Screening silver-doped crystals for a target change in volume per atom

We search 10 silver-doped crystals for a crystal with a change in volume per atom of -1.77 %, accepting deviations up to 0.07 %. Each candidate is calculated separately with r2SCAN in the unnamed code.

The starting point is the distance to the site's neighbours of the candidates, taken from earlier calculations and given in the following table.

```
candidate  crystal structure                                                              defect  mean distance to neighbours (Å)
Zn5CdO6                 P3m1                                          Ag-doped, cell of 48 atoms                           2.2151
SrGa2Te4                Cccm                                          Ag-doped, cell of 28 atoms                           3.6532
CdCu2GeS4             Pmn2_1                                          Ag-doped, cell of 32 atoms                           2.5311
FePt3                 P4/mmm                                          Ag-doped, cell of 32 atoms                           2.7685
MgIn2S4               spinel                                          Ag-doped, cell of 28 atoms                           2.5036
Au3Pt5                I4/mmm                                          Ag-doped, cell of 32 atoms                           2.8239
TiReSi                 P-62m                                          Ag-doped, cell of 27 atoms                           2.5038
Na2Be2O3              P2_1/c                                          Ag-doped, cell of 28 atoms                           2.3354
Al3CuPt                 P3m1  Ag-doped, +2% biaxial strain in the (0001) plane, cell of 45 atoms                           2.7325
VIr3                  I4/mmm                                          Ag-doped, cell of 32 atoms                           2.7639
```

Among silver-doped crystals, a larger distance to the site's neighbours has in earlier results mostly gone together with a smaller change in volume per atom. The search uses this to decide which candidate to try.

The calculation for Ag-doped Na2Be2O3, the first candidate, yields 1.40 %.

The result is above the target, so we continue with Ag-doped SrGa2Te4, a candidate with a larger distance to the site's neighbours (3.6532 Å), and obtain -1.80 %.

That agrees with the target of -1.77 % closely enough, so this is the crystal in question, and the search stops.